# Finding the strain along [001] under uniaxial stress at which Cd3Se2S (Cm) attains a chosen volume per atom

The aim here is to find at which strain along [001] under uniaxial stress the volume per atom of Cd3Se2S (Cm) comes to 27.68 Å³, within 0.01 Å³. I answer this with r2SCAN calculations in VASP. Calculations can be carried out only at the following settings: -1.5, -1, -0.5 and 0 %.

I started the search at 0 %, which gave 27.73 Å³. Given that stretching a crystal usually gives it more volume, and that the value so far was too high, the appropriate next setting was -1 %. At this setting I found 27.64 Å³. From a linear estimate through the last two points, the target should lie at roughly -0.56 %. I chose -0.5 % as the nearest available setting, which gave 27.69 Å³. The result agrees with the target within the tolerance, and the search was complete after three runs.